Which of 13 crystals of space group I-4 has a minimum direct gap of 1.11 eV, within 0.08 eV? The minimum direct gap is calculated for one candidate at a time with r2SCAN in GPAW 26.7.0.

Earlier calculations give the formation energy of each candidate:

```
candidate   formation energy (eV/atom)
CaGa2Se4                       -1.1302
AlGaAg2Te4                     -0.3953
Si4Ge5Sn                        0.0371
SiSnPb2P4                       0.0173
ScPS4                          -0.9580
ZnBeSn2As4                     -0.2624
ZnCuAgSnS4                     -0.5398
AlInAg2Te4                     -0.4093
ZrSnSe4                        -0.7897
Be4HgTe5                       -0.4028
NaInW2O8                       -2.2092
Al2HgS4                        -1.0216
ZnGaInTe4                      -0.4903
```

The choice of candidate follows a pattern seen earlier for crystals of space group I-4. Where the formation energy is higher, the minimum direct gap is mostly smaller.

We begin with ZnBeSn2As4. Its minimum direct gap comes out as 0.80 eV. The last value is too low. A lower formation energy points to ZnGaInTe4, at -0.4903 eV/atom, which gives 1.41 eV. A straight line through the last two results puts the target at a formation energy of about -0.3782 eV/atom. Of the remaining candidates, AlGaAg2Te4 comes nearest, with -0.3953 eV/atom, and it gives 1.17 eV. The search stops here, since this crystal meets the requirement. It took three runs.